## On the number of layers required for a given band gap of WSeS (R3m)

For WSeS (R3m), the number of layers is sought at which the band gap comes to 1.831 eV, within 0.090 eV. Each run is a calculation with PBEsol+D3(BJ)-ATM in the unnamed plane-wave code. The set of settings at which calculations were possible is limited to 1, 2, 3 and 5 layers.

Calculated at 3 layers, the value is 0.492 eV.

The result falls short of the target, but one run alone does not show which way to move. A second run at 1 layer gives 1.802 eV. This lies within the tolerance around the target of 1.831 eV, and the search ends after two runs.